We ask at which share of Na replaced by Li the band gap of NaNO2 (Imm2) reaches 2.54 eV, within 0.02 eV, and answer this with r2SCAN calculations in VASP. The geometries were taken from an earlier relaxation with PBEsol. Calculations are available only at the following settings: 0, 33.3, 66.7 and 100 %.

We begin at 0 %, where the calculation yields 2.83 eV. Starting from an end setting, the search obtained a value above the target, so only settings on the opposite side remain under consideration. Of these, 66.7 % is taken next and gives 2.48 eV. Since the results at 0 % and 66.7 % bracket the target, we try 33.3 %, which lies between them, and obtain 2.54 eV. That result is close enough to the target, so no further runs are needed. In total the search took three runs.

The table below lists every run described above, in the order in which it was carried out.

```
share replaced (%)  band gap (eV)
0                            2.83
66.7                         2.48
33.3                         2.54
```